## Biaxial strain in the (11-20) plane needed for a chosen mean nearest-neighbour distance in TiB2 (P6/mmm)

This search finds the biaxial strain in the (11-20) plane for which the mean nearest-neighbour distance of TiB2 (P6/mmm) equals 1.9307 Å within 0.0030 Å. Calculations: PBEsol, CP2K 2026.2. The available settings are -3, -2, -1 and 0 %. No other settings can be run.

We start at 0 %. The result is 1.9505 Å. The current value is too high, and stretching a crystal usually moves its atoms apart. We therefore try -2 % and get 1.9146 Å.

The linear estimate is about -1.1 %. We use -1 %, the nearest setting, and obtain 1.9325 Å. This lies within the tolerance of the target. The search took three runs.